Which of the crystals of three elements has the maximum zone-centre phonon frequency without LO shift we want

Which of 11 crystals of three elements has a maximum zone-centre phonon frequency without LO shift of 743.9 cm⁻¹, to within 20.0 cm⁻¹? To find out, the maximum zone-centre phonon frequency without LO shift is calculated for one candidate at a time with PBEsol in VASP.

Here are the candidates alongside their bulk modulus, as found in earlier calculations.

| candidate | structure | bulk modulus (GPa) |
|---|---|---|
| Y2Ni3S2 | R-3m | 92.9 |
| CsMg4P3 | P4/mmm | 31.7 |
| Be2TeSe | I-42d | 68.8 |
| Cd6TeS5 | P31m | 57.3 |
| LiIrS2 | P-3m1 | 80.3 |
| GaIn2Sb3 | P3m1 | 45.1 |
| Lu3InN4 | C2/m | 184.3 |
| Ge3SeS2 | P-3m1 | 70.4 |
| CaPbSe2 | R-3m | 52.6 |
| HfGeO4 | I-4m2 | 187.7 |
| MgGaN | P4/nmm | 112.5 |

Earlier results for crystals of three elements show that those with a higher bulk modulus mostly have a higher maximum zone-centre phonon frequency without LO shift as well, which helps to guide the choice.

First up is Lu3InN4: its maximum zone-centre phonon frequency without LO shift comes out at 584.0 cm⁻¹. Too low, so we turn to a higher bulk modulus, choosing HfGeO4 (187.7 GPa), which gives 739.8 cm⁻¹. With that result, the search has found its crystal, after two runs.